Searching among crystals of space group P4/mmm for a given Debye temperature

Which of the 12 crystals of space group P4/mmm has a Debye temperature of 283 K, within 20 K? We calculate the Debye temperature of one candidate after another with PBEsol in Quantum ESPRESSO.

For reference, the table lists the volume per atom of each candidate, taken from earlier calculations.

| candidate | volume per atom (Å³) |
|---|---|
| VWSi4 | 12.93 |
| Ti2RuMo | 14.67 |
| Rb2IF | 39.46 |
| K2ClF | 25.61 |
| HfTiCN | 10.77 |
| KLiBr2 | 28.77 |
| GeSnS2 | 21.44 |
| Li4SeS | 16.27 |
| Al2RuOs | 13.29 |
| RuOsSi2 | 12.48 |
| Ti2GaCu | 14.38 |
| Ga2CoRu | 12.43 |

Among crystals of space group P4/mmm, a larger volume per atom has mostly gone together with a lower Debye temperature in earlier results. This trend, which we apply only within crystals of space group P4/mmm, guides our choice.

The search starts with HfTiCN, for which the result is 680 K. The value is too high. A larger volume per atom should help, so we take KLiBr2, whose volume per atom is 28.77 Å³, and obtain 204 K. On a straight line through the last two points, the target corresponds to a volume per atom of about 25.78 Å³. We therefore take K2ClF, whose volume per atom of 25.61 Å³ is the closest left, and obtain 270 K. This is the crystal we were looking for, so the search ends here after three runs.